Search among crystals of four elements for a target band gap

We search 13 crystals of four elements for a band gap of 1.41 eV, within 0.10 eV. Each candidate is calculated in turn with LDA in GPAW.

The formation energy of each candidate is known from earlier calculations:

| candidate | structure | formation energy (eV/atom) |
|---|---|---|
| Cs2SnPbI6 | Pmc2_1 | −1.319 |
| SrHfGa10Fe2 | Pmmm | −0.329 |
| AlCuAgPt | P4/mmm | −0.400 |
| Mg3ZnTeSe3 | P1 | −0.989 |
| Ti2NiPtSi4 | Pm | −0.579 |
| CrPdSeO | Cm | −0.743 |
| Sr2ZrTiO6 | Fm-3m | −3.589 |
| Zn2Cd2SeS3 | P3m1 | −0.724 |
| Zr2TiGeO8 | Pmm2 | −3.133 |
| Hf4SiGe3S4 | I-42m | −1.282 |
| Be2Cd2SeS3 | Pmm2 | −0.794 |
| Na3TaSb2O9 | P-3m1 | −2.216 |
| Al3GaB2N6 | P3m1 | −1.145 |

Among crystals of four elements, earlier results link a higher formation energy to a smaller band gap in most cases. We use this to choose.

1. The search begins with Al3GaB2N6. The calculated band gap is 3.64 eV.
2. Too high. Next is AlCuAgPt, whose formation energy is higher at −0.400 eV/atom. The result is 0.00 eV.
3. The linear estimate for the formation energy is about −0.689 eV/atom. Zn2Cd2SeS3 comes closest among the remaining candidates, at −0.724 eV/atom. Result: 1.12 eV.
4. From a straight line through the last two points, the target lies near a formation energy of −0.808 eV/atom. We take Be2Cd2SeS3, at −0.794 eV/atom, and get 1.37 eV.

With 1.37 eV, Be2Cd2SeS3 meets the target of 1.41 eV. This took four runs.